We want to find which of 10 crystals that contain magnesium has an effective electron mass of 0.87 mₑ, within 0.03 mₑ. We calculate the effective electron mass for one candidate at a time with r2SCAN in VASP 6.6.1. Earlier calculations give the minimum direct gap of each candidate, as listed below.

| candidate | structure | minimum direct gap (eV) |
|---|---|---|
| LuMgCuAs2 | P3m1 | 1.535 |
| MgZnTeSe | P3m1 | 1.003 |
| MgCdMo2O8 | P2 | 2.766 |
| Na2MgSiO4 | C222_1 | 4.457 |
| Mg2TiSnO6 | Pmm2 | 2.917 |
| MgCdGePbO6 | R3 | 1.076 |
| MgCdPb2O4 | Pm | 2.482 |
| Mg4TeSe3 | P-43m | 2.692 |
| Mg5Te4S | R3m | 2.467 |
| CsMgBiH6 | P3m1 | 3.428 |

For crystals that contain magnesium, earlier results link a larger minimum direct gap to a larger effective electron mass in most cases, and this guides the choice.

The search opens with MgCdPb2O4, which gives 0.59 mₑ. The value falls short of the target. We therefore try Mg2TiSnO6, which has a larger minimum direct gap of 2.917 eV, and obtain 0.49 mₑ. Instead of approaching the target, the result for Mg2TiSnO6 moves away from it. So the minimum direct gap is only part of the picture, and we carry on. To raise the result, we look for a crystal with a larger minimum direct gap. CsMgBiH6, at 3.428 eV, gives 0.88 mₑ. That is close enough to 0.87 mₑ, and the search ends with this crystal.